# Selection of crystals of space group C2/m by refractive index

The question considered here is which of 10 crystals of space group C2/m has a refractive index of 2.102, within 0.010. The refractive index is calculated for one candidate at a time with r2SCAN in the unnamed code. Listed below is the minimum direct gap of each candidate, as found in earlier calculations.

| candidate | minimum direct gap (eV) |
|---|---|
| ZrIn2F6 | 3.33 |
| Ba2Cu2O3 | 2.37 |
| MgP2O6 | 6.13 |
| Mg2TiGeO6 | 2.85 |
| SnO2 | 1.89 |
| Y2C3N6 | 2.97 |
| CaMg2Hg3O6 | 2.81 |
| Lu2Si2O7 | 5.31 |
| Mg2SiGeO6 | 4.58 |
| Y2Si2S7 | 2.31 |

The choice follows a trend seen in earlier results for crystals of space group C2/m, in which a larger minimum direct gap mostly goes with a lower refractive index.

The search begins with Y2C3N6. Its refractive index is calculated to be 2.051.

Since the value is too low, CaMg2Hg3O6 is calculated next, its minimum direct gap (2.81 eV) being smaller. The result is 2.124.

Since the value is too high, Mg2TiGeO6 is calculated next, its minimum direct gap (2.85 eV) being larger. The result is 2.100.

This crystal is the one sought, and the search concludes after three runs.